Calculations with PET-OMat-S in UPET serve to locate the pressure at which Ni2Si (P6_3/mmc) reaches a volume per atom of 10.703 Å³, within 0.030 Å³. The available settings were limited to 0, 5, 10 and 15 GPa.

Starting at 0 GPa, the calculation gives 10.947 Å³. The value so far is too high. Since pressure lowers the volume per atom, the next setting is 5 GPa, which gives 10.691 Å³. That result lies close enough to 10.703 Å³, so no further run is needed. For exactly 10.703 Å³, interpolation between the runs gives about 4.77 GPa.